The question is which share of As replaced by P brings the mean nearest-neighbour distance of AlAs (rock salt) to 2.532 Å, within 0.005 Å. It is answered with LDA in CP2K 2026.2. Values are available at 0, 25, 50, 75 and 100 %. Other settings have no entries.

At 0 %, the first run gives 2.608 Å.

The first result, from an end setting, was too high. Settings on one side are all that is left. We try 25 % next. The result is 2.582 Å.

The last two runs give a linear estimate of about 73 %. The next run is at 75 %, the nearest available setting. It gives 2.529 Å.

That is within the tolerance. In total the search took three runs.